### Adjustment of biaxial strain in the (001) plane to set the strain normal to the plane of CdO (rock salt)

Sought: the biaxial strain in the (001) plane that gives CdO (rock salt) a strain normal to the plane of 1.70 % ± 0.20 %. Method: HSE06. Program: the unnamed code. Calculations are available only at -1.6, -0.8, +0.8 and +1.6 %.

At +1.6 %, the calculation yields -1.64 %. It is known that a crystal that is stretched in a plane usually gets thinner across it. As the value so far is too low, the search continued with +0.8 %. The result was -0.84 %. The straight line through the previous two results meets the target at roughly -1.74 %, so the next run is at -1.6 %, the closest setting available. It gives 1.83 %. This meets the target within the tolerance. No further runs were made.

All runs described above are listed below in the order in which they were carried out.

| strain (%) | normal strain (%) |
|---|---|
| 1.6 | -1.64 |
| 0.8 | -0.84 |
| -1.6 | 1.83 |